The task is to identify, from 11 crystals of space group I4/mmm, a crystal whose Fermi velocity equals 9.5 ×10⁵ m/s within 0.3 ×10⁵ m/s. I proceed candidate by candidate, calculating the Fermi velocity with PBEsol+SOC in FLEUR MaX-R8.1. The geometries come from an earlier relaxation with PBEsol.

The table below gives the mean atomic mass of every candidate, which was known before the search began.

| candidate | mean atomic mass (u) |
|---|---|
| TiW2 | 138.52 |
| NbPd3 | 103.04 |
| TiMo2 | 79.92 |
| LiAg3 | 82.64 |
| TaMo2 | 124.28 |
| Sn | 118.71 |
| Zr2Ag | 96.77 |
| Pt2Si | 139.41 |
| WMo2 | 125.25 |
| NbNi3 | 67.25 |
| NbAl3 | 43.46 |

My choice is guided by earlier results for crystals of space group I4/mmm, in which those with a higher mean atomic mass mostly also show a higher Fermi velocity.

A first calculation, for NbNi3, gives 4.0 ×10⁵ m/s. As the value is too low, I went on to TaMo2, whose mean atomic mass of 124.28 u is higher. The calculation gives 7.8 ×10⁵ m/s. This is too low, so I turned to a crystal with a higher mean atomic mass: TiW2, whose mean atomic mass is 138.52 u. It gives 4.6 ×10⁵ m/s. The result for TiW2 moved away from the target, contrary to the rule of thumb, so the mean atomic mass is evidently not all that matters. I continue the search nonetheless. Since the value falls short of the target, the next candidate should have a higher mean atomic mass. I chose Pt2Si (139.41 u) and obtained 9.6 ×10⁵ m/s. With this, I have found the crystal sought. The search took four runs.